Exercise: tuning the minimum direct gap of AlGa3P4 (Amm2) through the pressure

We want the pressure at which AlGa3P4 (Amm2) has a minimum direct gap of 1.53 eV. A deviation of up to 0.01 eV is acceptable. The calculations use PBE in Elk. All crystal structures had been optimized with PBEsol before the calculations. Only the settings 0, 1.5, 3, 4.5 and 6 GPa are available for the calculations.

We begin at 0 GPa. The result is 1.63 eV. The first setting lies at the end of the range. Its value is too high. So the search continues on the one side that is left, with 3 GPa. This gives 1.56 eV. The linear estimate is 4.3 GPa. Of the available settings, 4.5 GPa is nearest. It yields 1.53 eV. This is within the tolerance. The search ends here.